The question here is at which share of Y replaced by In the mean nearest-neighbour distance of YN (rock salt) reaches 2.348 Å, within 0.007 Å. I answered it with r2SCAN calculations in VASP. Only a fixed set of settings could be run, namely 0, 25, 50, 75 and 100 %.

The first run, at 0 %, gave 2.448 Å. Since the first result, taken at the outermost setting, was too high, only one direction was left to explore. The next run used 50 % and returned 2.396 Å. The last two runs, joined by a straight line, point to about 96 %. I therefore calculated at 100 % and obtained 2.331 Å. With the target bracketed by 50 % and 100 %, I chose 75 %, which lies in between, and obtained 2.366 Å. This search found no suitable setting. For the neighbouring settings 75 % and 100 %, the results lie on either side of 2.348 Å, each outside the tolerance. I take 100 %, at 2.331 Å, as the closest, and linear interpolation suggests about 88 %.